**Matching a required band gap within crystals that contain gallium**

The search covers 16 crystals that contain gallium. Target: a band gap of 2.851 eV, tolerance 0.100 eV. Each candidate is calculated separately with LDA in SIESTA. Structural relaxation was done separately, with PBE, prior to these calculations.

The candidates and their known mean atomic mass values are as follows.

| candidate | structure | mean atomic mass (u) |
|---|---|---|
| GaCd4Ni5 | P4/m | 81 |
| AlGaInAs3 | Imm2 | 73 |
| GaAl3N4 | Cm | 26 |
| AlGaIn2P4 | R3m | 56 |
| AlGaIn2Sb4 | Fmm2 | 102 |
| AlGaO3 | C2/m | 29 |
| Zn3Ga | Immm | 66 |
| AlGaIn4P6 | Pm | 62 |
| GaInCo2Cu2 | P-6m2 | 72 |
| Al2Ga2SbAs3 | Fmm2 | 67 |
| Al5GaAs2P4 | Cm | 40 |
| GaAl3N4 | P3m1 | 26 |
| ScGaIn2N4 | I-4 | 50 |
| YAlGaN3 | Cm | 38 |
| AlGaSbP | R3m | 62 |
| ScGaN2 | C2 | 36 |

Within crystals that contain gallium, earlier results link a higher mean atomic mass to a smaller band gap in most cases. The selection relies on this.

Candidate 1: AlGaIn2P4. Result: 0.694 eV.

To raise the value, a crystal with a lower mean atomic mass is taken: GaAl3N4 (Cm), at 26 u. Its result is 3.494 eV.

A straight line through the last two results places the target at a mean atomic mass of about 33 u. Of the remaining candidates, ScGaN2 is nearest, at 36 u, and gives 1.381 eV.

From a straight line through the two latest results, the target corresponds to a mean atomic mass of about 29 u. The next candidate is AlGaO3, at 29 u, with a result of 2.822 eV.

The target of 2.851 eV is met by this crystal, and the search stops here.